This search aims to find which of 12 crystals that contain iron reaches a density of 5.781 g/cm³, to within 0.300 g/cm³. The calculations use SevenNet-0 in SevenNet, one crystal after another.

The table below lists the mean atomic mass of each candidate, which is already known.

```
candidate,mean atomic mass (u)
MnFe2Ni (P3m1),56.33
Fe5Co3 (Cmmm),57.00
MnFe2Pd5Pt2 (P4mm),108.89
Li2Fe2AsP (P4mm),38.58
Fe4Ni5Pt (P2/m),71.19
MnFeNi (Cm),56.49
MnFe3Co2 (P-3m1),56.72
MnFe2Co2Ni7 (Amm2),57.95
Fe13Ge3 (Pm-3m),58.99
Fe2CoPt3Rh2 (Pmm2),120.21
Fe4Se3S3 (R32),55.65
YGaFe3Bi (P-6m2),89.19
```

Among crystals that contain iron, the mean atomic mass and the density tend to rise together in earlier results, so a higher mean atomic mass points to a higher density. This helps decide where to look.

To start with, MnFe2Ni is calculated and gives 8.737 g/cm³. Being too high, the result points towards a lower mean atomic mass, so Li2Fe2AsP is tried next. Its mean atomic mass is 38.58 u, and it yields 4.424 g/cm³. Being too low, the result points towards a higher mean atomic mass, so Fe4Se3S3 is tried next. Its mean atomic mass is 55.65 u, and it yields 5.989 g/cm³. That is within the tolerance, so this crystal is the one the search was looking for, found after three runs.